At which strain along [001] under uniaxial stress does the transverse strain of ZnNiCu2 (P4/mmm) come to -0.99 %, within a tolerance of 0.10 %? Calculations with PET-OMAD-S, carried out in UPET 0.3.1, are used to answer this. Runs were possible at -3, -1.5, +1.5 and +3 % only, and the discussion below is confined to these settings.

A first run is made at -3 %, yielding 1.22 %. At -1.5 %, the calculation gives 0.58 %. This setting was selected because the preceding value was too high and because a crystal that is stretched in one direction usually shrinks across it. Drawing a straight line through the two most recent results, the target would be met at approximately +2.2 %. The calculation is therefore made at +1.5 %, the nearest available setting, and gives -0.55 %. A straight line through the last two results reaches the target at about +2.7 %. The nearest available setting is +3 %, which gives -1.04 %. This is sufficiently close to the target value of -0.99 %, and the search ends here.